This search goes through 13 tin-doped crystals to find a maximum gap near the Fermi level of 0.886 eV, within 0.100 eV. We calculate the maximum gap near the Fermi level with r2SCAN in the unnamed plane-wave code for one crystal at a time. Earlier calculations give the distance to the site's neighbours of each candidate, as the following table lists.

```
candidate    crystal structure                      defect  mean distance to neighbours (Å)
GaBO3                     R-3c  Sn-doped, cell of 40 atoms                            2.196
Al3In3Sb5As               Pmm2  Sn-doped, cell of 24 atoms                            2.800
LaAlO3                    R-3c  Sn-doped, cell of 40 atoms                            2.006
ZnO                zinc blende  Sn-doped, cell of 32 atoms                            2.168
Na3SbSeS3                  R3m  Sn-doped, cell of 32 atoms                            2.430
ScAl2InN4                  I-4  Sn-doped, cell of 32 atoms                            2.145
Al3Ga2Sb5                   C2  Sn-doped, cell of 30 atoms                            2.855
Sc2Ge2Te4Se                 Cm  Sn-doped, cell of 36 atoms                            3.093
YSc4InN6                    Cm  Sn-doped, cell of 24 atoms                            2.270
PbSb2S3O3                   Cm  Sn-doped, cell of 27 atoms                            2.089
In2O3                     R-3c  Sn-doped, cell of 40 atoms                            2.110
MgPb5Se4S2                C2/m  Sn-doped, cell of 48 atoms                            3.051
PbTiO3                    P4mm  Sn-doped, cell of 40 atoms                            2.611
```

The choice follows a trend from earlier results for tin-doped crystals: those with a larger distance to the site's neighbours mostly have a smaller maximum gap near the Fermi level.

We begin with Sn-doped GaBO3 and obtain 3.250 eV. Too high, so we pick a crystal with a larger distance to the site's neighbours, namely Sn-doped MgPb5Se4S2 at 3.051 Å. It yields 0.893 eV. This crystal is therefore the one the search looks for.